**Progress on finding the biaxial strain in the (100) plane that gives Sc5InN6 (C2/m) the wanted in-plane stress**

We have been determining, by calculation with PET-OMat-S in UPET 0.3.1, which biaxial strain in the (100) plane gives Sc5InN6 (C2/m) an in-plane stress of 2.108 GPa to within 0.400 GPa. Only the settings -1, -0.5, +0.5 and +1 % were available for runs, and no values between them have been computed.

The first run, at +1 %, gave 4.005 GPa. The value obtained so far was too high, and since more stretching needs more tensile stress, the search moved to +0.5 %, which gave 2.017 GPa. The result matches the target of 2.108 GPa within the tolerance, and with two runs made the search was finished. By interpolation between the runs, exactly 2.108 GPa corresponds to a setting of about +0.523 %.